### Among crystals of space group P4/mmm that contain ruthenium: a crystal with a target formation energy

For 12 crystals of space group P4/mmm that contain ruthenium, a formation energy of -0.403 eV/atom is sought, within 0.100 eV/atom. One candidate at a time is calculated, using r2SCAN in the unnamed code.

The volume per atom of each candidate is known from earlier calculations. The values are listed below.

```
candidate,volume per atom (Å³)
Ru2SnPbO6,12.32
ZrRuN2,11.03
Al2CuRu,13.12
Ti5Ru3,14.94
La2AlRuO6,11.66
Ta2AlRu3,14.92
TiNb2Ru3,15.29
Nb2CuRu,15.45
TaRhRu2,14.47
Al4Ni3Ru,12.15
Al2NiRu,12.58
Ba2ZrRuO6,13.91
```

Earlier results are available for crystals of space group P4/mmm that contain ruthenium. They show that those with a larger volume per atom mostly have a higher formation energy, and the candidates are chosen accordingly.

The first candidate is ZrRuN2. Its formation energy comes out as -0.723 eV/atom. The value is too low. The next candidate, Al4Ni3Ru, has a larger volume per atom (12.15 Å³). For it, -0.719 eV/atom is obtained. This is too low. So a crystal with a larger volume per atom is taken next: Ru2SnPbO6, with 12.32 Å³. It gives -1.019 eV/atom. The result for Ru2SnPbO6 does not follow the rule of thumb. It is further from the target. More than the volume per atom must matter. The search continues. Since the value was below the target, the search moved to a larger volume per atom with Ba2ZrRuO6, at 13.91 Å³, which gave -2.799 eV/atom. For Ba2ZrRuO6, the value moved the wrong way. The volume per atom is therefore not the only factor. The search goes on. We are below the target, so we move to TiNb2Ru3, with a larger volume per atom of 15.29 Å³. Its result is -0.441 eV/atom. This crystal is accordingly the one looked for, and no further crystals are examined.